The aim is to find, among 12 crystals of space group P4/mmm that contain selenium, a crystal whose Debye temperature is 275.69 K to within 8.00 K. Candidates were calculated one after another using MACE-MPA-0 in MACE. Each candidate is listed below together with its known mean atomic mass.

```
candidate   mean atomic mass (u)
TiPbSeO2                    73.2
CuGe3TeSe3                  80.7
GaAuTeSe                   118.3
CaTiSeO2                    39.8
SrZrSeO2                    58.0
BaLi4Se2I2                  64.1
ZrPbSeO2                    81.9
TiCdSeO2                    54.2
BaSnSeO2                    73.4
Ge2SnPbSe4                  98.4
Cd2SeS                      84.0
BaZrSeO2                    67.9
```

Earlier results for crystals of space group P4/mmm that contain selenium show that those with a higher mean atomic mass mostly have a lower Debye temperature. This tendency guides the choice of the next candidate.

1. Starting with TiCdSeO2, the result is 389.56 K.
2. As the result exceeds the target, the search moves to a higher mean atomic mass. The next candidate, CuGe3TeSe3 (80.7 u), yields 270.65 K.

This is the crystal that was looked for, and the search concludes after two runs.